Calculations with rVV10 in Quantum ESPRESSO 7.5 are used to find a suitable pressure for Si7Ge2C5 (R3m). The target is a mean nearest-neighbour distance of 1.9676 Å. The tolerance is 0.0009 Å. Calculations are restricted to the settings 0, 1, 2 and 4 GPa.

Run one uses 0 GPa. It yields 1.9856 Å.
The value so far is too high. Since pressure usually brings the atoms closer together, the next setting is taken from the side this points to. That setting is 2 GPa. It gives 1.9767 Å.
A straight line through the last two runs reaches the target at about 4.0 GPa. The nearest available setting is 4 GPa. The run at 4 GPa gives 1.9678 Å.
This meets the tolerance. The workflow ends the search.